Which pressure gives CsRbPb2I6 (P4/mmm) a volume per atom of 43.239 Å³, within 0.500 Å³? We find out by calculation with PBEsol in GPAW. Runs are available only at 0, 1.5, 3, 4.5 and 6 GPa.

First run: at 6 GPa, the result is 39.600 Å³. So far the value is too low. We know that pressure lowers the volume per atom. The search therefore moves to 3 GPa. The result is 43.072 Å³. The result is close enough to 43.239 Å³. The search is complete after two runs.